For ZrHfN (Cmmm), the strain along [010] under uniaxial stress that brings the transverse strain to -0.41 % within 0.04 % was sought through calculations with PBEsol in VASP 6.6.1. Results can be obtained at -2, -1, +1 and +2 %, and at no other settings.

A first run was made at -1 % and gave 0.22 %.
The result up to this point was too high. This, together with the fact that a crystal that is stretched in one direction usually shrinks across it, led to +1 % being calculated next, and -0.21 % was obtained.
A linear estimate from the last two runs places the target near +1.9 %. The run was made at +2 %, the closest setting available, and gave -0.42 %.
This result is within the tolerance, so the search was concluded.